KI (CsCl type): finding the biaxial strain in the (110) plane that gives a chosen minimum direct gap

The task is to find the biaxial strain in the (110) plane that gives KI (CsCl type) a minimum direct gap of 4.29 eV, to within 0.01 eV. The minimum direct gap is calculated with rSCAN in Quantum ESPRESSO 7.5. The structures used here come from an earlier relaxation with PBEsol. The available runs are limited to 0, +0.8, +1.6 and +2.4 %.

At 0 %, the calculation yields 4.42 eV. With the first run at the edge of the range and its value too high, one side of the range is closed. The next run is at +1.6 %. Its value is 4.29 eV. This lies within the tolerance. The search ends here.